It is to be determined at which share of Te replaced by S a lattice parameter c of 6.89 Å ± 0.04 Å is obtained for ZnTe (wurtzite). PET-OMAD-S calculations are run in UPET 0.3.1 for this. Runs may be carried out at 0, 16.7, 66.7, 83.3 and 100 %, and at no other settings.

The search is started at 83.3 %, where 6.35 Å results. This lies below the target. To see which way to go, a second run is made at 66.7 %, which gives 6.48 Å. The last two runs are joined by a straight line, which meets the target at about 14 %. The nearest setting, 16.7 %, gives 6.91 Å. Since the tolerance is satisfied, the search stops at this point, after three runs.

All runs described above are listed in the table below, in the order in which they were carried out.

```
share replaced (%),c (Å)
83.3,6.35
66.7,6.48
16.7,6.91
```